To identify, among 11 crystals of space group P3m1, a crystal with a volume per atom of 12.2 Å³ to within 0.8 Å³, PBE calculations in VASP 6.6.1 are carried out for one candidate after another.

The mean atomic mass is already known for every candidate and is listed in the following table.

| candidate | mean atomic mass (u) |
|---|---|
| Al5GaP6 | 32.5 |
| In3SbAs2 | 102.7 |
| Zr2AlN3 | 41.9 |
| Ti2SiTe2 | 75.8 |
| Al6O | 25.4 |
| GaIn2P3 | 65.4 |
| LiYP | 42.3 |
| ZrAl2N3 | 31.2 |
| Mg3CdTe4 | 87.0 |
| LiF2 | 15.0 |
| Ga3P | 60.0 |

The choice is guided by earlier results for crystals of space group P3m1, in which the volume per atom is mostly larger where the mean atomic mass is higher.

The first candidate is Ti2SiTe2, whose volume per atom comes out at 22.6 Å³.

As the result exceeds the target, the next candidate should have a lower mean atomic mass. Zr2AlN3, with 41.9 u, yields 13.9 Å³.

A linear estimate places the target at a mean atomic mass of about 35.3 u, and the remaining candidate nearest to it is Al5GaP6, whose mean atomic mass is 32.5 u. Its result is 20.9 Å³.

That Al5GaP6 moves the result away from the target indicates that the mean atomic mass is only a partial guide. The search is continued. Being too high, the result points towards a lower mean atomic mass. The choice falls on LiF2 (15.0 u), which gives 12.1 Å³.

This is the crystal that was looked for, and no further candidates need be examined.